## Finding the pressure that gives HgH6C2 (P2_1/c) a chosen minimum direct gap

At what pressure does the minimum direct gap of HgH6C2 (P2_1/c) reach 6.857 eV, to within 0.020 eV? We answer this with calculations using DD-r2SCANH in the unnamed plane-wave code. The crystal structures used here had been relaxed beforehand with HSE06+D3. We can carry out runs at 0, 0.5, 1 and 2 GPa and at no other settings.

We begin at 0 GPa and obtain 6.946 eV. An extreme setting was used first, and it produced a value above what we want. The search can only go one way from there. The next run, with 0.5 GPa, gives 6.847 eV. The search is finished, since this value is close enough to 6.857 eV. It took two runs.